Search for the volume per atom at which GaP (zinc blende) reaches a target band gap

The band gap of GaP (zinc blende) is to reach 1.55 eV, within 0.02 eV, by choice of the volume per atom. Runs use revPBE in the unnamed code. The available settings are limited to 20.24, 20.645, 21.05 and 21.269 Å³.

A first run at 20.645 Å³ yields 1.69 eV. Too high. With one run the direction is unknown, so a second run is made at 21.05 Å³: 1.60 eV. A linear estimate through the last two results gives about 21.28 Å³. Nearest available is 21.269 Å³: 1.52 eV. The search ends without a match. The results for 21.05 Å³ and 21.269 Å³, which are neighbours, bracket 1.55 eV, yet both fall outside the tolerance. The closest is 21.269 Å³ at 1.52 eV, and linear interpolation puts the target near 21.19 Å³.